We want the lattice parameter c of Ca2Ni6P5 (I4/mmm) to come to 23.3416 Å, within 0.0100 Å, and ask which pressure achieves this. The answer comes from PET-OMAD-S calculations in UPET 0.3.1. Only the settings 0, 2, 4 and 6 GPa are open to calculation, and no values in between can be tried.

We begin at 0 GPa and obtain 23.5545 Å. So far the value is too high. Physics gives a clear hint here: pressure usually shortens the lattice parameters. Following that hint, we move to 4 GPa and obtain 23.3439 Å. This meets the tolerance, and no further runs are needed.